Using LDA in the unnamed code, I search for the strain along [0001] under uniaxial stress at which the minimum direct gap of ScAlGaInO6 (R3) equals 3.355 eV, within 0.005 eV. The settings at which I am able to carry out runs are -1.5, -0.75, 0, +0.75 and +1.5 %.

The first run, at 0 %, gives 3.317 eV.

The value so far is too low, but I do not yet know which way to go. A second run at +1.5 % gives 3.260 eV.

A linear estimate based on the last two runs gives about −1.00 %. Since −0.75 % is the nearest setting available, I run it and find 3.338 eV.

Fitting a straight line through the two latest runs, I estimate −1.24 %. At −1.5 %, the closest setting available, the value is 3.358 eV.

With this I have reached 3.355 eV within the tolerance, after four runs in all.